We search 9 crystals of space group P3m1 for a maximum zone-centre phonon frequency without LO shift of 303.0 cm⁻¹, within 20.0 cm⁻¹, using PET-MAD-S 1.6 calculations in UPET, one candidate after another.

The table below lists the mean nearest-neighbour distance of every candidate, taken from earlier calculations.

| candidate | mean nearest-neighbour distance (Å) |
|---|---|
| Al2GaBSb4 | 2.52 |
| TiAgIrRu | 2.69 |
| MgZnPbS3 | 2.66 |
| TaAlCN | 1.99 |
| SnPb2Se2S | 3.01 |
| B3SbAsP | 2.04 |
| ScAlAs2 | 2.50 |
| HfTa2CN2 | 2.21 |
| MgCuSe2 | 2.44 |

For crystals of space group P3m1, the mean nearest-neighbour distance and the maximum zone-centre phonon frequency without LO shift mostly move in opposite directions in earlier results, with a larger mean nearest-neighbour distance going with a lower maximum zone-centre phonon frequency without LO shift. The choice below follows this. First, Al2GaBSb4 is calculated, giving 534.4 cm⁻¹. That is too high, so the next candidate should have a larger mean nearest-neighbour distance: SnPb2Se2S, with 3.01 Å. It gives 189.2 cm⁻¹. That is too low, so the next candidate should have a smaller mean nearest-neighbour distance: TiAgIrRu, with 2.69 Å. It gives 214.5 cm⁻¹. Too low. A smaller mean nearest-neighbour distance is needed, so MgZnPbS3 (2.66 Å) is next, giving 314.0 cm⁻¹. The search among the candidates therefore ends with this crystal, whose result lies within the tolerance.